To identify which of 12 crystals of space group P-3m1 reaches a maximum zone-centre phonon frequency without LO shift of 383.5 cm⁻¹ within 20.0 cm⁻¹, the maximum zone-centre phonon frequency without LO shift is calculated candidate by candidate with PET-OMat-S as implemented in UPET. The following table lists the candidates together with their volume per atom, taken from earlier calculations.

| candidate | volume per atom (Å³) |
|---|---|
| Hf2InS3 | 22.27 |
| Co2RuSi6 | 13.63 |
| NbAlSiC | 13.77 |
| NaIrS2 | 18.42 |
| Na4PdPtC4 | 18.61 |
| Cs2BaTiS4 | 30.14 |
| VMnP2 | 12.77 |
| Sc2BN3 | 9.48 |
| LiHgB2C2 | 10.59 |
| LiCrTe2 | 23.32 |
| NiAgSn2 | 20.45 |
| Zn3TeSe2 | 20.98 |

Earlier results indicate that, within crystals of space group P-3m1, the maximum zone-centre phonon frequency without LO shift mostly falls as the volume per atom rises: those with a larger volume per atom have a lower maximum zone-centre phonon frequency without LO shift. The search was directed on this basis.

A value of 247.0 cm⁻¹ is found for the first candidate, Cs2BaTiS4.

To raise the result, a crystal with a smaller volume per atom is selected: LiCrTe2 (23.32 Å³). Its calculation yields 247.5 cm⁻¹.

This result is too low, so a crystal with a smaller volume per atom is taken next: Hf2InS3, with a volume per atom of 22.27 Å³. It gives 369.9 cm⁻¹.

This crystal meets the target within the tolerance and is thus the one being looked for.